# The effective hole mass of WMoO6 (P2_1/m) as a function of biaxial strain in the (001) plane

We want to find the biaxial strain in the (001) plane at which WMoO6 (P2_1/m) has an effective hole mass of 1.746 mₑ, to within 0.006 mₑ. The calculations use WC in SIESTA 5.4.2. The crystal structures had been relaxed beforehand, using rev-vdW-DF2. In this set of calculations, runs are possible at 0, +1, +2 and +3 % and nowhere in between.

We start at 0 % and get 1.716 mₑ. We started at the edge of the range and landed too low. From here the search can only go one way, so we try +1 %. This gives 1.743 mₑ. With 1.743 mₑ at +1 %, we have reached the target of 1.746 mₑ after two runs.